## Target birefringence of BaO (NiAs type) and the corresponding biaxial strain in the (0001) plane

For BaO (NiAs type), the biaxial strain in the (0001) plane that brings the birefringence to 0.0553 within 0.0009 was sought through calculations with r2SCAN in the unnamed plane-wave code. Calculations can be performed only at the following settings: -1, -0.5, 0, +0.5 and +1 %.

Initially, a value of 0.0461 was obtained at 0 %. As the value was too low and the direction of change was not yet known, a second run was made at -0.5 %. It gave 0.0506. By a linear estimate, the target is reached at about -1.02 %. The run at the nearest setting, -1 %, yielded 0.0549. The target of 0.0553 was thus met within the tolerance, and no further runs were made.